The question addressed here is at which pressure the lattice parameter a of NbMoN2 (P-3m1) reaches 2.868 Å, within 0.003 Å, and calculations with VASP at the r2SCAN level are used to answer it. In practice this question can only be addressed at 0, 5, 10 and 15 GPa, since these are the only settings at which runs are possible.

The first run, at 0 GPa, gives 2.890 Å. The result so far was too high, and since pressure usually shortens the lattice parameters, the next run used 5 GPa, which gave 2.874 Å.

Moving in the right direction without yet reaching the target, the search proceeds to 15 GPa, where the result is 2.846 Å. The target lies between the results at 5 GPa and 15 GPa, so the next run is made at 10 GPa, in between, and gives 2.859 Å. Although the neighbouring settings 5 GPa and 10 GPa bracket the target of 2.868 Å, neither result lies within the tolerance, so no setting meets the requirement. Of the two, 5 GPa comes closest with 2.874 Å, and linear interpolation places the target at about 7.0 GPa.